To find a crystal with a band gap on the k-point mesh of 1.35 eV (tolerance 0.20 eV) among 9 crystals that contain nickel, we calculated candidates individually with PBE+U in VASP. A gap below 0.1 eV counts as zero. For each candidate, the table below lists the formation energy from earlier calculations.

| candidate | formation energy (eV/atom) |
|---|---|
| Sr4Mg3NiF16 (Cm) | -3.84 |
| Eu3In7Ni2 (Cmmm) | -0.34 |
| K3ZnNi2F9 (P6_3/mmc) | -2.71 |
| Li4Ni3TeO8 (R-3m) | -1.75 |
| NiAg2Ge2O6 (Fdd2) | -1.41 |
| Ba2NaNi3O6 (Fmmm) | -1.76 |
| LuNiCuO4 (C2/c) | -2.12 |
| Li3Mn2Ni5O12 (C2) | -1.54 |
| K2Ni2Bi2O7 (P-3m1) | -1.36 |

Guided by earlier results for crystals that contain nickel, candidates were chosen on the basis that a higher formation energy mostly goes with a smaller band gap on the k-point mesh among them. We began with Sr4Mg3NiF16, whose band gap on the k-point mesh comes out as 5.28 eV. With the value above the target, we turned to Ba2NaNi3O6, whose formation energy is higher at -1.76 eV/atom, giving 1.42 eV. No other candidates were needed, because this crystal meets the target of 1.35 eV within the tolerance.